### Effect of share of Ge replaced by Zr on the volume per atom of Si3Ge3N8 (Pm)

Target: a volume per atom of 12.175 Å³ for Si3Ge3N8 (Pm), within 0.100 Å³. Setting varied: share of Ge replaced by Zr. Method: PBEsol in the unnamed plane-wave code. Values are available at 0, 33.3, 66.7 and 100 %. Other settings have no entries.

The search begins at 100 %, with a result of 13.496 Å³. The first run used a setting at one end of the range. Its result was too high. Only settings on one side are left. The next run uses 33.3 % and gives 12.136 Å³. This is close enough to 12.175 Å³. The search is complete. The runs can be interpolated. This puts exactly 12.175 Å³ at about 35.2 %.